Which of these 9 crystals that contain nickel has a density of 8.65 g/cm³, within 0.20 g/cm³? To find out, we calculate the density candidate by candidate, with PBE in SIESTA. Below, the candidates are listed with their mean atomic mass, which we know beforehand.

```
candidate    structure  mean atomic mass (u)
Ni2CuSn        Heusler                 74.91
HfTiNi6          P-6m2                 72.31
Al8Ni5Cu2Ir       Cmmm                 51.79
Ni6Sn2C          P-62m                 66.84
ZnInNiP           P3m1                 67.47
KNiF3           P4/mmm                 30.96
NiCuRu2           Pmmm                 81.09
Ni3PtSi8          R-3m                 49.65
CoNi3Si8         Pm-3m                 38.31
```

Earlier results for crystals that contain nickel show that those with a higher mean atomic mass mostly have a higher density. We use this to guide the choice of candidates.

For Ni3PtSi8, the first crystal we calculate, the density is 5.75 g/cm³. We are below the target, and a crystal with a higher mean atomic mass comes next: HfTiNi6, at 72.31 u. Its result is 9.75 g/cm³. The last two results give a linear estimate. The target should lie at a mean atomic mass of about 66.08 u. Among those left, Ni6Sn2C is closest at 66.84 u. It yields 8.78 g/cm³. Since this falls within the tolerance, this crystal is the answer, found after three runs.